Target: a minimum direct gap of 0.7 eV, within 0.1 eV, among 12 crystals that contain boron. Each candidate is calculated in turn with PBE+D3(BJ) in the unnamed plane-wave code. The mean atomic mass of each candidate is already known and is listed below.

| candidate | mean atomic mass (u) |
|---|---|
| InB3P2N2 (Imm2) | 29.7 |
| AlB3P2N2 (Pmm2) | 18.7 |
| AlB3P2N2 (Imm2) | 18.7 |
| AlBN2 (Amm2) | 16.5 |
| BP (R-3m) | 20.9 |
| AlBN2 (P-3m1) | 16.5 |
| BP (P-6m2) | 20.9 |
| GaB3AsN3 (Pmm2) | 27.4 |
| InB3P2N2 (Pmm2) | 29.7 |
| AlB3AsN3 (Pmm2) | 22.0 |
| Al2GaBN4 (P-6m2) | 23.8 |
| AlBPN (P-6m2) | 20.7 |

The choice was guided by earlier results for crystals that contain boron: where the mean atomic mass is higher, the minimum direct gap is mostly smaller.

First candidate: AlB3AsN3. Result: 0.9 eV. The result is too high, so a crystal with a higher mean atomic mass is taken next: GaB3AsN3, with 27.4 u. It gives 0.9 eV. To bring the result down, InB3P2N2 (Imm2) is calculated next, with a higher mean atomic mass of 29.7 u. It gives 0.7 eV. The target of 0.7 eV is met by this crystal. The search is complete after three runs.